The electron affinity of Ge3Sn (P3m1) was to be brought to 3.1 eV, within 0.1 eV, by choosing the thickness of a hydrogen-capped film with (11-20) faces. Each run used PBE in VASP 6.6.1. Before these calculations, the structures were relaxed with PBEsol. Runs were possible only at 4.2, 6.2, 8.3 and 10.4 Å.

At 4.2 Å, the first run gave 2.8 eV. An initial value below the target, obtained at the limit of the range, left settings on only one side to try. Next was 8.3 Å: 3.5 eV. The runs at 4.2 Å and 8.3 Å fell on either side of the target. A run at 6.2 Å, between the two, gave 3.2 eV. This was within the tolerance, and the search for 3.1 eV ended after three runs.